Which of these 11 crystals of three elements has a mean nearest-neighbour distance of 2.09 Å, give or take 0.03 Å? We go through them one by one, computing the mean nearest-neighbour distance with SevenNet-0 in SevenNet 0.13.0.

Here is the mean atomic mass for each candidate, known before we start:

```
candidate,mean atomic mass (u)
FeNi3Si2 (P-3m1),48.02
Ni3Si5Sb (P3m1),48.70
InCuO2 (P6_3/mmc),52.59
TiSiO4 (Pmn2_1),23.32
Fe2Ni5Rh (Pmmm),63.51
Be4CdCu (F-43m),35.33
Zn3Pt3Sn2 (Pm),127.35
Be4CdS5 (I-4m2),30.88
CaMgSe2 (P4/mmm),55.58
Ti3Co2Mo (Fmm2),59.57
In7As6P (R3m),91.73
```

What guides the choice is a trend in earlier results for crystals of three elements: where the mean atomic mass is higher, the mean nearest-neighbour distance is mostly larger too. Our first pick is In7As6P. It comes out at 2.65 Å. The value lies above the target. A crystal with a lower mean atomic mass should help, so Be4CdCu (35.33 u) is next, giving 2.35 Å. The result is too high, so a crystal with a lower mean atomic mass comes next: TiSiO4, with a mean atomic mass of 23.32 u. It gives 1.84 Å. The linear estimate from the last two results is a mean atomic mass of about 29.21 u. Of those left, Be4CdS5 is nearest, with 30.88 u, and it comes out at 2.17 Å. We were aiming for 2.09 Å, and combining everything computed so far with the rule we searched by, the wanted crystal should have a mean atomic mass between 23.32 u and 30.88 u. The trouble is that no untried candidate lies in that range. Across four runs, the closest value was 2.17 Å, for Be4CdS5.